**Memo: biaxial strain in the (001) plane needed to reach a target mean nearest-neighbour distance for ZrTiPd2Si4 (Pm)**

Question: at which biaxial strain in the (001) plane does the mean nearest-neighbour distance of ZrTiPd2Si4 (Pm) reach 2.4502 Å, within 0.0020 Å? Calculations with r2SCAN in VASP 6.6.1 are used to answer it. Runs are available only at -1.5, -0.75, 0, +0.75 and +1.5 %.

Starting at 0 % yields 2.4734 Å. At this stage the value is too high. Given that stretching a crystal usually moves its atoms apart, -0.75 % is the setting to try. It returns 2.4621 Å. A straight line through the last two runs reaches the target at about -1.54 %. The nearest available setting is -1.5 %, which gives 2.4512 Å. The result meets the target (2.4502 Å) within tolerance. Search complete.